Adjustment of pressure to reach the required entropy at 298 K of RbF (rock salt)

At which pressure does the entropy at 298 K of RbF (rock salt) come to 38.6 J/(K·mol of atoms), within 0.2 J/(K·mol of atoms)? Calculations with PBEsol in VASP 6.6.1 answer this. The set of permitted settings is 0, 1, 2 and 3 GPa. Runs outside this set are not possible.

At 3 GPa, the first result is 37.2 J/(K·mol of atoms). First run at an extreme setting: value too low. Remaining settings are all on one side. Next run: 2 GPa, result 38.0 J/(K·mol of atoms). From a straight line through the two latest results, the target falls at roughly 1.2 GPa. The closest available setting is 1 GPa. It yields 39.0 J/(K·mol of atoms). The results for the adjacent settings 1 GPa and 2 GPa enclose 38.6 J/(K·mol of atoms), yet each lies outside the tolerance. The closest result belongs to 1 GPa and amounts to 39.0 J/(K·mol of atoms). Joining the two results by a straight line gives an estimate of about 1.4 GPa for the target.